Which of the crystals that contain thallium has the maximum zone-centre phonon frequency without LO shift we want?

The question is which of 8 crystals that contain thallium has a maximum zone-centre phonon frequency without LO shift of 327 cm⁻¹, to within 7 cm⁻¹. To answer it, we calculate the maximum zone-centre phonon frequency without LO shift candidate by candidate, using PBE in the unnamed plane-wave code.

Earlier calculations give us the mean nearest-neighbour distance of every candidate, listed here:

```
candidate	structure	mean nearest-neighbour distance (Å)
Tl2Te5	I4/m	2.963
La3Tl	Cu3Au type	3.595
Cr2Tl	I4/mmm	2.572
Tl2SnCl6	Fm-3m	2.729
Tl3AsSe2S	Cm	2.640
Sc3Tl	Cu3Au type	3.208
InTlP2	R3m	2.598
MgHfTlAg	F-43m	3.010
```

Earlier results tell us something useful about crystals that contain thallium: when the mean nearest-neighbour distance is larger, the maximum zone-centre phonon frequency without LO shift is mostly lower. This guides which candidate we pick.

First we calculate MgHfTlAg and get a maximum zone-centre phonon frequency without LO shift of 195 cm⁻¹. The value is below the target. We move to a smaller mean nearest-neighbour distance and pick Cr2Tl, with 2.572 Å, which gives 322 cm⁻¹. This is the one we were after, with the target of 327 cm⁻¹ met, and the search ends after two runs.